Searching crystals of space group P-3m1 that contain tin for a target transverse speed of sound

This search goes through 9 crystals of space group P-3m1 that contain tin one at a time, calculating the transverse speed of sound with PBEsol in the unnamed plane-wave code, until one reaches 1.9 km/s within 0.1 km/s. From earlier calculations, the candidates have the following mean nearest-neighbour distances:

```
candidate   mean nearest-neighbour distance (Å)
Ba3HfSn2O9                                 2.23
Ba3TiSn2O9                                 2.18
Mg2SnS3                                    2.66
AuRhSn2                                    2.70
AlFe2Sn                                    2.48
CoAuSn2                                    2.60
Ag2AuSn                                    2.87
NiPdSn2                                    2.61
Ba3ZrSn2O9                                 2.23
```

The choice is guided by earlier results for crystals of space group P-3m1 that contain tin: in these, a larger mean nearest-neighbour distance usually comes with a lower transverse speed of sound. The search starts with Mg2SnS3, giving 3.3 km/s. Above the target, hence a larger mean nearest-neighbour distance: Ag2AuSn, with 2.87 Å, gives 1.4 km/s. The value is too low, so the next candidate, AuRhSn2, has a smaller mean nearest-neighbour distance (2.70 Å). It yields 1.9 km/s. This meets the target of 1.9 km/s, so it is the crystal in question.